## A crystal of specified ionisation energy from films that contain arsenic

The 10 films that contain arsenic are searched for an ionisation energy of 5.646 eV, within 0.020 eV, by calculating one candidate at a time with r2SCAN in the unnamed plane-wave code. Earlier calculations give the following values of mean nearest-neighbour distance for the candidates:

| candidate | crystal structure | film | mean nearest-neighbour distance (Å) |
|---|---|---|---|
| Ga3AsN2(110) | Cmc2_1 | 10.3 Å | 2.0119 |
| Al6As5P(010) | Cm | 12.1 Å | 2.4074 |
| Ga6Sb2AsP3(100) | C2 | 6.1 Å | 2.4038 |
| CdPbAsP(010) | Cc | 8.6 Å | 2.5877 |
| Ga2SbAs(11-20) | P3m1 | 6.3 Å | 2.4859 |
| FeAsSe(001) | P2_1/c | 10.8 Å | 2.2872 |
| Ga2In3As3P2(11-20) | R3m | 6.2 Å | 2.4685 |
| Al2GaAsP2(010) | Imm2 | 9.8 Å | 2.3607 |
| Zn2CuAs2O8(001) | P-1 | 18.8 Å | 1.7455 |
| InBiSbAs(11-20) | R3m | 4.1 Å | 2.7434 |

Earlier results for films that contain arsenic show that a larger mean nearest-neighbour distance mostly goes with a lower ionisation energy. This guides the choice among the candidates. The first candidate is CdPbAsP(010), with an ionisation energy of 5.158 eV. To bring the value up, Ga6Sb2AsP3(100) with a smaller mean nearest-neighbour distance (2.4038 Å) is calculated next: 5.362 eV. The result is too low, so FeAsSe(001) follows, with a smaller mean nearest-neighbour distance of 2.2872 Å. It yields 5.142 eV. The result for FeAsSe(001) moved away from the target, against the rule of thumb, so mean nearest-neighbour distance is not all that counts. The search goes on. Since the value is too low, the search moves to a smaller mean nearest-neighbour distance: Ga3AsN2(110) (2.0119 Å), giving 5.632 eV. With the result inside the tolerance of the target, this crystal is the one sought. The search took four runs.